For MgAg (CsCl type), the question was at which pressure its Fermi velocity would equal 12.967 ×10⁵ m/s, within 0.020 ×10⁵ m/s. It was answered with PBE calculations run in Quantum ESPRESSO. The settings open to the runs were limited to 0, 4, 8, 12 and 16 GPa.

The starting point was 0 GPa, where the value came out as 12.782 ×10⁵ m/s. The value from the first run, made at the edge of the available settings, was too low. This left settings on one side only. 8 GPa came next and gave 12.969 ×10⁵ m/s. The result matched the target of 12.967 ×10⁵ m/s within the tolerance, and no further runs were made. Between the runs, interpolation gave about 7.91 GPa as the setting for exactly 12.967 ×10⁵ m/s.